In this example we ask which of 13 crystals of space group C2 has a Debye temperature of 616.1 K, within 20.0 K. The Debye temperature is calculated for one candidate at a time, using SevenNet-l3i5 in SevenNet.

The following table lists the known mean atomic mass of each crystal.

```
candidate       mean atomic mass (u)
ScInSi2O7                       29.8
Ga3In2As5                       81.3
Mg2Se3C2O3                      35.8
Sc4Se2SO3                       41.8
Hf3Si2Ge2SnO16                  46.3
LaYNb2O8                        45.1
LaLuNb2O8                       52.3
Mg3ZnGe4O12                     31.0
Mg3Si2GeP6                      32.3
B3SbO6                          25.0
Si3Ge2SnN8                      32.9
Zn4Si3GeAs8                     63.6
ScAlSi2O7                       21.8
```

For crystals of space group C2, earlier results suggest a simple rule: where the mean atomic mass is higher, the Debye temperature is mostly lower. We let this rule guide the search.

To begin with, we calculate Mg2Se3C2O3 and find a Debye temperature of 206.8 K. The result falls short of the target. Following the rule of thumb, we move to a lower mean atomic mass and calculate ScAlSi2O7, whose mean atomic mass is 21.8 u. The result is 700.1 K. A straight line through the last two results places the target at a mean atomic mass of about 24.2 u. Of the remaining candidates, B3SbO6 comes nearest, with 25.0 u, and it gives 424.9 K. At this point the search has no crystal to propose. With 616.1 K as the goal, the results so far and the rule we followed indicate a mean atomic mass between 21.8 u and 25.0 u for the wanted crystal. None of the remaining candidates has a value in that range. For reference, the closest result was that of ScAlSi2O7, at 700.1 K.